Target: a volume per atom of 22.469 Å³ for SiGe (R-3m), within 0.050 Å³. To get there, the biaxial strain in the (10-10) plane is changed and each run is calculated in GPAW 26.7.0 with PBE. Calculations are limited to 0, +1, +2 and +3 %.

First run at +3 %: 23.125 Å³. Current value too high. As stretching a crystal usually gives it more volume, +1 % is the setting to try now. It gives 22.434 Å³. Target reached, and the search ends after two runs. Between the runs, the exact value of 22.469 Å³ would be hit at roughly +1.10 %.